Finding the biaxial strain in the (010) plane that gives Sc3AlN4 (Pm) a target band gap

The target is a band gap of 0.882 eV (within 0.010 eV) for Sc3AlN4 (Pm). Calculations with PBE in VASP 6.6.1 locate the required biaxial strain in the (010) plane. We considered exclusively the values -3, -2, -1 and 0 %.

At 0 %, the initial calculation yields 1.048 eV. Starting from the outermost setting produced a result that was too high. This leaves one side of the range, and -1 % is tried next, giving 0.968 eV. From a straight line through the two latest results, the target lies near -2.1 %. We use -2 %, the closest setting, and obtain 0.886 eV. The result agrees with the target of 0.882 eV within the tolerance, and the search is complete.